**Progress report: share of Ge replaced by As and the maximum atomic spin moment of Mn2Ge (P6_3/mmc)**

I am looking for the share of Ge replaced by As at which the maximum atomic spin moment of Mn2Ge (P6_3/mmc) comes to 2.513 μB (within 0.005 μB), using TM in VASP. All structures were relaxed beforehand with PBEsol, and I kept them fixed for the calculations reported here. I can only run calculations at the following settings: 0, 8.33, 16.67 and 25 %.

My first calculation was at 25 %. The result is 2.421 μB.
First run: extreme setting, value too low. Remaining settings lie on one side. Run at 8.33 % gives 2.498 μB.
The change was in the right direction but too small. At 0 %, further along, the result is 2.516 μB.
With that, the target of 2.513 μB is met within the tolerance, after three runs in total.
Interpolated between my runs, a value of exactly 2.513 μB corresponds to roughly 1.39 %.